Which strain along [010] under uniaxial stress gives ZrTiO4 (Pmmm) an effective hole mass of 2.09 mₑ, allowing 0.03 mₑ? The answer comes from calculations with LDA, run in CP2K. The geometries are those obtained by relaxing each crystal with r2SCAN. Runs can only be done at -2.4, -1.2, 0, +1.2 and +2.4 %. Nothing in between is available.

Starting at 0 %, the calculation returns 2.20 mₑ. Too high so far, and one run alone gives no direction. At +1.2 %, the second run yields 2.35 mₑ. From a linear estimate through the last two points, the target lies near -0.9 %. The closest available setting, -1.2 %, yields 2.10 mₑ. The target of 2.09 mₑ is met within the tolerance, and the search finishes after three runs.